**Screening crystals of three elements by mean nearest-neighbour distance**

Here 11 crystals of three elements are searched for a mean nearest-neighbour distance of 2.5037 Å, within 0.0400 Å, with one candidate at a time calculated by LAK in VASP.

The following table gives the known mean atomic mass of each candidate.

<table>
<tr><th>candidate</th><th>structure</th><th>mean atomic mass (u)</th></tr>
<tr><td>GaAlAs2</td><td>P-4m2</td><td>62</td></tr>
<tr><td>MnAlMo</td><td>I4mm</td><td>59</td></tr>
<tr><td>MgZnTe2</td><td>P-4m2</td><td>86</td></tr>
<tr><td>SnSiO4</td><td>F-43m</td><td>35</td></tr>
<tr><td>GeSn2C</td><td>P-4m2</td><td>81</td></tr>
<tr><td>CsCdCl3</td><td>cubic perovskite</td><td>70</td></tr>
<tr><td>Pb4Te3Se</td><td>Pm-3m</td><td>161</td></tr>
<tr><td>Zn2TeSe</td><td>P3m1</td><td>84</td></tr>
<tr><td>GaAl3N4</td><td>P3m1</td><td>26</td></tr>
<tr><td>Al3AsN2</td><td>P3m1</td><td>31</td></tr>
<tr><td>Ti4BN3</td><td>Pm-3m</td><td>31</td></tr>
</table>

Earlier results for crystals of three elements show that those with a higher mean atomic mass mostly have a larger mean nearest-neighbour distance, which guides the choice among these candidates. Calculated first, CsCdCl3 gives 2.8685 Å. With the result above the target, SnSiO4 is chosen for its lower mean atomic mass of 35 u. It gives 1.6581 Å. A straight line through the last two results puts the target at a mean atomic mass of about 59 u. Of those left, MnAlMo comes nearest (59 u), and it gives 2.5393 Å. So MnAlMo, with 2.5393 Å, is the crystal sought, found after three runs.